At which biaxial strain in the (0001) plane does the mean nearest-neighbour distance of TiSiC2 (P3m1) reach 1.935 Å, within 0.001 Å? To answer this, calculations with PBEsol in VASP are run at several settings. The settings available for the runs are limited to -1.5, 0, +1.5 and +3 %.

A first calculation at +1.5 % returns 1.943 Å. The result up to this point is too high. It is known that stretching a crystal usually moves its atoms apart, so the setting has to be shifted accordingly, and with -1.5 % the calculation gives 1.923 Å. From the last two points, a straight line hits the target at about +0.3 %. Running at 0 %, as close as the settings allow, yields 1.935 Å. This meets the target of 1.935 Å within the tolerance, and so the search is finished.